We sought the biaxial strain in the (010) plane at which the band gap of ScTaPb2O6 (Amm2) reaches 2.955 eV, within 0.005 eV, using rev-vdW-DF2 calculations in VASP. The crystal structures used here had previously been relaxed with PBEsol. Only the settings 0, +1.2, +2.4 and +3.6 % are accessible in the present set of runs.

Starting from +1.2 %, we obtain 2.898 eV. The value falls short of the target, and with a single run the direction is unknown. At +2.4 %, a second calculation gives 2.928 eV. A straight line through the last two runs reaches the target at about +3.5 %. The nearest available setting, +3.6 %, gives 2.955 eV. No further settings were tried, as this value falls within the tolerance. The search thus required three runs.